Share of Ga replaced by Si required for a target maximum gap near the Fermi level in Ga4As3P (Cm)

Calculations with r2SCAN in GPAW are used to find the share of Ga replaced by Si at which Ga4As3P (Cm) has a maximum gap near the Fermi level of 0.4 eV, within 0.1 eV. The geometries used here were obtained from an earlier relaxation with PBE. No settings other than 0, 6.25, 12.5 and 25 % can be used for runs.

The initial calculation is performed at 0 % and yields 1.0 eV. 6.25 % was chosen next and gave 0.9 eV. It was selected because the first run, made at an extreme setting, gave a value that was too high, which leaves only the settings on one side.

The change was in the right direction but too small. A further step to 12.5 % is made and gives 0.8 eV. As the last step fell short, the search continues in the same direction at 25 %, where 0.4 eV is found. With this, 0.4 eV is reached within the tolerance, and no further setting is tried.